The effective electron mass across crystals of space group R-3 that contain fluorine and how to locate a target value

We have 10 crystals of space group R-3 that contain fluorine and want one with an effective electron mass of 1.02 mₑ, give or take 0.01 mₑ. The effective electron mass is calculated with PBEsol, using VASP 6.6.1, for one crystal at a time.

Earlier calculations provide the minimum direct gap for all candidates, listed here.

| candidate | minimum direct gap (eV) |
|---|---|
| RbSbF6 | 5.0 |
| KAsF6 | 5.1 |
| RbAsF6 | 5.2 |
| LiPF6 | 7.8 |
| CsSbF6 | 5.2 |
| TlAsF6 | 4.6 |
| NaPF6 | 7.4 |
| CsAsF6 | 5.4 |
| RbPF6 | 7.2 |
| LiSbF6 | 5.0 |

The search is guided by a trend seen in earlier results for crystals of space group R-3 that contain fluorine, where a larger minimum direct gap mostly goes with a smaller effective electron mass. We start with CsSbF6. Its effective electron mass is 0.87 mₑ. To bring the result up, we pick a crystal with a smaller minimum direct gap, namely TlAsF6 at 4.6 eV. The calculation gives 1.02 mₑ. This crystal is the one we were looking for, since its result lies within the tolerance of the target.